# Search over biaxial strain in the (001) plane for a prescribed volume per atom in SiGe (zinc blende)

Target: a volume per atom of 21.07 Å³ (tolerance 0.03 Å³) for SiGe (zinc blende), adjusted through the biaxial strain in the (001) plane. Method: PBEsol, GPAW. The computed settings are restricted to -2.25, -1.5, -0.75 and 0 %.

Starting at 0 %, the calculation gives 21.45 Å³. The result is too high. The side of the next step is fixed by the fact that stretching a crystal usually gives it more volume, and the run at -1.5 % gave 21.05 Å³. This is within the tolerance, and the search ends after two runs.